## Screening crystals of space group R3m that contain selenium for a given density

The question is which of 13 crystals of space group R3m that contain selenium has a density of 6.731 g/cm³, within 0.090 g/cm³. The density was calculated for one candidate at a time, with LDA in CP2K.

Below, the candidates are listed with their mean atomic mass, known in advance.

| candidate | mean atomic mass (u) |
|---|---|
| GeSnSeS | 76 |
| Cu3AsSeS3 | 55 |
| Sc2Sb2Te3Se3 | 95 |
| In4TeSeS2 | 91 |
| Bi2Sb2Te3Se3 | 128 |
| Hg5Se2S3 | 126 |
| MgPbSeS | 86 |
| Mg6CdTe4Se3 | 72 |
| Zn4PbTe4Se | 106 |
| Cd4SnTe4Se | 116 |
| Ga4TeSe2S | 75 |
| Zn3HgSe4 | 89 |
| YInTeSe | 103 |

Among crystals of space group R3m that contain selenium, a higher mean atomic mass has generally gone together with a higher density in earlier results. The selection here is guided accordingly. Starting with Ga4TeSe2S, the result is 5.125 g/cm³. That is too low, so the next candidate should have a higher mean atomic mass: Zn4PbTe4Se, at 106 u. It gave 6.114 g/cm³. A linear estimate from the last two points places the target near a mean atomic mass of 125 u. The closest remaining candidate is Hg5Se2S3, at 126 u, which yielded 8.000 g/cm³. A linear estimate from the last two results points to a mean atomic mass near 113 u. The closest remaining candidate is Cd4SnTe4Se, at 116 u, which gives 7.312 g/cm³. I have to report that the search did not turn up the crystal. From the data collected so far, and following the selection rule, its mean atomic mass ought to lie between 106 u and 116 u. No candidate that has not yet been tried sits in that window. For reference, the closest result was 7.312 g/cm³ for Cd4SnTe4Se.